Goal: a density of 9.708 g/cm³ for Ti2Pt2SiGe (P-4m2), within 0.006 g/cm³, by choosing the strain along [100] under uniaxial stress. Method: PET-OMAD-S, run in UPET 0.3.1. Runs are available only at -3.6, -2.4, -1.2 and 0 %.

At 0 %, the first run yields 9.589 g/cm³. At this point the value is too low. A known fact helps here: stretching a crystal usually lowers its density. It points the search toward -1.2 %. The value for -1.2 % is 9.629 g/cm³. The last two runs define a straight line. That line hits the target at roughly -3.6 %. The run at -3.6 %, the nearest setting, gives 9.706 g/cm³. The result is close enough to 9.708 g/cm³. The search is complete after three runs.